**Crystals of space group F-43m that contain oxygen screened by minimum direct gap**

The search covers 11 crystals of space group F-43m that contain oxygen. Goal: a minimum direct gap of 4.48 eV, within 0.10 eV. Each candidate is run separately with WC in FLEUR. Before these calculations, all structures had been relaxed with PBEsol. Already at hand is the mean atomic mass of every candidate:

```
candidate   mean atomic mass (u)
TiCO4                         21
MgSc4CdO8                     32
KHfTiBiO6                     57
KCaZrTaO6                     45
NaHfTiBiO6                    55
MgIn4CdO8                     52
KCaZrNbO6                     36
TiGeO4                        31
HfTiSnPbO6                    65
MgGa4CdO8                     39
BaNaZrBiO6                    56
```

In earlier results on crystals of space group F-43m that contain oxygen, mean atomic masses and minimum direct gaps mostly move in opposite directions: a higher mean atomic mass, a smaller minimum direct gap. That guides the choice. A first run on NaHfTiBiO6 returns a minimum direct gap of 1.33 eV. The last result is below the target, so the search moves to a lower mean atomic mass. TiGeO4, with 31 u, gives 4.46 eV. With this result, the crystal sought is identified.